### Which of the crystals of space group Amm2 has the wanted maximum zone-centre phonon frequency without LO shift

Task: among 14 crystals of space group Amm2, find one with a maximum zone-centre phonon frequency without LO shift of 788.9 cm⁻¹, within 3.0 cm⁻¹. The maximum zone-centre phonon frequency without LO shift is calculated one candidate at a time with SevenNet-0+D3(BJ) in SevenNet. The mean atomic mass is already known for every candidate:

```json
[
  {"candidate": "Ba2NbBiO6", "mean atomic mass (u)": 67.25},
  {"candidate": "NbPb2BiO6", "mean atomic mass (u)": 81.23},
  {"candidate": "Bi4BrCl3O4", "mean atomic mass (u)": 90.51},
  {"candidate": "Sr2ZrSnO6", "mean atomic mass (u)": 48.12},
  {"candidate": "LaNbGe2O6", "mean atomic mass (u)": 47.31},
  {"candidate": "In4SiSnO10", "mean atomic mass (u)": 47.88},
  {"candidate": "Sr2ZrTiO6", "mean atomic mass (u)": 41.03},
  {"candidate": "KLaTi2O6", "mean atomic mass (u)": 36.97},
  {"candidate": "SrZr2PbO6", "mean atomic mass (u)": 57.33},
  {"candidate": "KLaSn2O6", "mean atomic mass (u)": 51.14},
  {"candidate": "SrCaZr2O6", "mean atomic mass (u)": 40.61},
  {"candidate": "Sr2ZrPbO6", "mean atomic mass (u)": 56.97},
  {"candidate": "HfTiPb2O6", "mean atomic mass (u)": 73.68},
  {"candidate": "NaLaTi2O6", "mean atomic mass (u)": 35.36}
]
```

The choice rests on earlier results for crystals of space group Amm2. There, the maximum zone-centre phonon frequency without LO shift is mostly lower where the mean atomic mass is higher. First up: Sr2ZrPbO6. Result: 730.9 cm⁻¹. To bring the value up, the next candidate has a lower mean atomic mass: LaNbGe2O6 (47.31 u). It returns 788.8 cm⁻¹. With this result, the crystal sought is identified.